The question here is at which pressure the product of resistivity and mean free path of MoC (WC type) reaches 16.540 ×10⁻¹⁶ Ω m², within 0.040 ×10⁻¹⁶ Ω m². I answered it with r2SCAN calculations in the unnamed code. I could run the calculations only at the following settings: 0, 5, 10, 15 and 20 GPa.

The first run, at 0 GPa, gave 17.315 ×10⁻¹⁶ Ω m². Since the first result, taken at the outermost setting, was too high, only one direction was left to explore. The next run used 5 GPa and returned 17.059 ×10⁻¹⁶ Ω m². A straight line through the last two runs reaches the target at about 15.1 GPa. The nearest available setting is 15 GPa, and it gave 16.626 ×10⁻¹⁶ Ω m². Since the value moved toward the target but fell short, I went further, to 20 GPa, and obtained 16.428 ×10⁻¹⁶ Ω m². This search found no suitable setting. For the neighbouring settings 15 GPa and 20 GPa, the results lie on either side of 16.540 ×10⁻¹⁶ Ω m², each outside the tolerance. I take 15 GPa, at 16.626 ×10⁻¹⁶ Ω m², as the closest, and linear interpolation suggests about 17.2 GPa.